**Finding the pressure that gives ScAlN2 (P-4m2) a wanted volume per atom**

We determine the pressure for which the volume per atom of ScAlN2 (P-4m2) equals 12.313 Å³ within 0.010 Å³, and we do so by running SCAN calculations in GPAW 26.7.0. Our runs are limited to the settings 0, 1.5, 3 and 4.5 GPa.

We start at 3 GPa and obtain 12.118 Å³. So far the result is too low. We know that pressure lowers the volume per atom. This points to 1.5 GPa, which yields 12.217 Å³. A straight line through the last two runs reaches the target at about 0.0 GPa. The nearest available setting is 0 GPa, which gives 12.320 Å³. The search stops here, with three runs in total, because this value matches 12.313 Å³ closely enough.